### Screening crystals of space group Pmm2 that contain nitrogen for a specified estimated Vickers hardness

Which of 8 crystals of space group Pmm2 that contain nitrogen has an estimated Vickers hardness of 4.1 GPa, within 0.2 GPa? We calculate the estimated Vickers hardness with PET-OMat-S in UPET, one candidate at a time.

The starting point is the formation energy of each candidate, which earlier calculations supply as follows.

<table>
<tr><th>candidate</th><th>formation energy (eV/atom)</th></tr>
<tr><td>AlGa3P3N</td><td>−0.427</td></tr>
<tr><td>AlGaPN</td><td>−0.510</td></tr>
<tr><td>In4Sb2PN</td><td>0.078</td></tr>
<tr><td>Al3Ga3As2N4</td><td>−0.515</td></tr>
<tr><td>GaInAsN</td><td>−0.008</td></tr>
<tr><td>Al4As3N</td><td>−0.526</td></tr>
<tr><td>In4SbP2N</td><td>−0.024</td></tr>
<tr><td>Ga6As4PN</td><td>−0.273</td></tr>
</table>

The choice of the next candidate follows a trend seen in earlier results for crystals of space group Pmm2 that contain nitrogen: a higher formation energy mostly comes with a lower estimated Vickers hardness. The first candidate is Al3Ga3As2N4, and its estimated Vickers hardness comes out as 8.8 GPa. We are above the target and move to In4SbP2N, whose formation energy of −0.024 eV/atom is higher. This gives 4.1 GPa. Here the result agrees with the target of 4.1 GPa, which identifies this crystal as the one sought.